## Locating a required elastic constant C11 among crystals of space group P3m1

Among 13 crystals of space group P3m1, we seek an elastic constant C11 of 139.5 GPa, within 3.0 GPa. Each trial is one r2SCAN+D3(BJ) calculation in VASP.

From earlier calculations, the candidates have the following values of mean nearest-neighbour distance.

| candidate | mean nearest-neighbour distance (Å) |
|---|---|
| InAlSb2 | 2.7061 |
| SnSeS | 2.6247 |
| GaInAs2 | 2.4945 |
| HfSnS4 | 2.5506 |
| In4TeSeS2 | 2.6371 |
| AlGePS | 2.3180 |
| In2TeSe | 2.7420 |
| Al4TeSe2S | 2.4650 |
| AlGaIn2P4 | 2.4171 |
| AlGaInAs3 | 2.4696 |
| AlSiPS | 2.2800 |
| ZrHfS4 | 2.5485 |
| HfPtS4 | 2.4587 |

For crystals of space group P3m1, earlier results show that those with a larger mean nearest-neighbour distance mostly have a lower elastic constant C11, so the choice follows mean nearest-neighbour distance.

1. Calculating Al4TeSe2S first yields an elastic constant C11 of 97.9 GPa.
2. Since the value is too low, AlSiPS follows, its mean nearest-neighbour distance being smaller at 2.2800 Å. It yields 151.4 GPa.
3. By a straight line through the last two points, the target needs a mean nearest-neighbour distance near 2.3211 Å. AlGePS, with 2.3180 Å, is closest among the rest and yields 142.6 GPa.
4. To bring the value down, we choose a larger mean nearest-neighbour distance. AlGaIn2P4 has 2.4171 Å and gives 141.2 GPa.

The search ends here: this crystal is the one sought, after four runs.